This entry records a search for the biaxial strain in its plane at which WTeSe (single layer) has a maximum zone-centre phonon frequency without LO shift of 265.4 cm⁻¹, to within 0.8 cm⁻¹. All runs use r2SCAN in VASP. Calculations could be carried out only at the following settings: 0, +1.2, +2.4 and +4.8 %.

The series began at 0 %, with a result of 281.5 cm⁻¹.

Because the first run was made at the extreme setting and its result was too high, the search can proceed in one direction only. The run at +1.2 % followed and gave 277.8 cm⁻¹.

A linear estimate from the last two results places the target near +5.2 %. The run at +4.8 %, the closest setting available, gave 265.4 cm⁻¹.

The target is thus met within the tolerance, and the search concludes.